**The density of crystals of space group Imm2 and a search for a chosen value**

My aim was to find a crystal among 12 crystals of space group Imm2 with a density of 6.42 g/cm³, allowing a deviation of 0.30 g/cm³. Each candidate was calculated separately with PET-OMAD-S in UPET. For every candidate the mean atomic mass was known beforehand, as shown in the table.

<table>
<tr><th>candidate</th><th>mean atomic mass (u)</th></tr>
<tr><td>Rb2TiBr2Cl4</td><td>58</td></tr>
<tr><td>Ga2InN3</td><td>49</td></tr>
<tr><td>Al2InAsP2</td><td>51</td></tr>
<tr><td>Ir3Ru</td><td>169</td></tr>
<tr><td>GaIn2Sb2As</td><td>103</td></tr>
<tr><td>In7Sb3As3P</td><td>102</td></tr>
<tr><td>Al2Ga3N5</td><td>33</td></tr>
<tr><td>Si3C2</td><td>22</td></tr>
<tr><td>ZnCdHgTe3</td><td>127</td></tr>
<tr><td>Al2Ga3As5</td><td>64</td></tr>
<tr><td>Al2Ga3P5</td><td>42</td></tr>
<tr><td>Ta2NbV2C5</td><td>62</td></tr>
</table>

Since earlier results for crystals of space group Imm2 show that a higher mean atomic mass mostly means a higher density, I used the mean atomic mass to decide where to look next. The search started with Si3C2, whose density turned out to be 3.00 g/cm³. To bring the result up, I went to Al2InAsP2, which has a higher mean atomic mass (51 u). Its result was 3.71 g/cm³. I drew a straight line through my last two results, which reaches the target at a mean atomic mass of roughly 162 u. I therefore chose Ir3Ru, whose mean atomic mass is 169 u, and got 20.33 g/cm³. From a linear estimate based on the last two results, the target should lie near a mean atomic mass of 70 u. The closest remaining candidate was Al2Ga3As5, at 64 u, which gave 4.64 g/cm³. The value was too low. I therefore picked GaIn2Sb2As, with a higher mean atomic mass of 103 u, and got 5.65 g/cm³. Using the last two results for a linear estimate, I expected the target at a mean atomic mass of about 133 u. Among the remaining crystals, ZnCdHgTe3 with 127 u was the nearest, and its result was 6.54 g/cm³. I took this crystal as the answer, having made six runs.